A search is made among 11 crystals that contain niobium for a formation energy of −1.98 eV/atom, within 0.10 eV/atom. One candidate at a time is calculated, with LDA in Quantum ESPRESSO 7.5. Values of mean nearest-neighbour distance from earlier calculations are given for each candidate in the table below.

```
candidate	mean nearest-neighbour distance (Å)
NbSi (Cmcm)	2.4797
KNbO3 (R3m)	2.0702
BaSrNb2O6 (P4/mmm)	2.1651
Ti4NbN5 (R-3m)	2.0948
ScNbSe4 (P-6m2)	2.6179
Zr2HfNbN4 (P-6m2)	2.2174
Ti3NbSi8 (Amm2)	2.4677
Nb4ZnPt (C2/m)	2.7689
TaNbC (P3m1)	2.1654
Nb2VN3 (P-6m2)	2.1342
Nb3AlRu2 (P4/mmm)	2.7127
```

Earlier results for crystals that contain niobium show that those with a larger mean nearest-neighbour distance mostly have a higher formation energy. This was used to guide the choice. A first calculation, for Nb4ZnPt, gives −0.11 eV/atom. Since the last value exceeds the target, a candidate with a smaller mean nearest-neighbour distance is chosen. Zr2HfNbN4 (2.2174 Å) gives −1.99 eV/atom. The crystal sought has been found.